A search was undertaken among 11 crystals that contain boron for a maximum zone-centre phonon frequency without LO shift of 564.2 cm⁻¹, within 8.0 cm⁻¹. Candidates are treated individually, with r2SCAN in VASP 6.6.1.

Earlier calculations give the following values of the bulk modulus for the candidates.

```
candidate  structure  bulk modulus (GPa)
InBSbP           R3m                  77
Cd3BN3        P4/mmm                 118
AlBP2            R3m                 110
HfB2          P6/mmm                 262
GaBAs2         P-4m2                 100
B2SbAs         P-4m2                 119
AlBSbP          P3m1                  93
MoB2        P6_3/mmc                 294
NbB2          P6/mmm                 297
B2SbAs           R3m                 119
AlB2Sb3         Imm2                  82
```

Within crystals that contain boron, earlier results suggest that the maximum zone-centre phonon frequency without LO shift is mostly higher where the bulk modulus is higher. The candidates are chosen with this in mind.

1. The first candidate is HfB2, whose maximum zone-centre phonon frequency without LO shift comes out as 816.0 cm⁻¹.
2. The last result is too high, so a crystal with a lower bulk modulus was taken next: B2SbAs (P-4m2), with a bulk modulus of 119 GPa. It gave 680.4 cm⁻¹.
3. The result lies above the target. Accordingly, AlB2Sb3 was selected, whose bulk modulus of 82 GPa is lower. Its calculation yielded 565.3 cm⁻¹.

This identifies the crystal sought, and no further candidates need to be examined.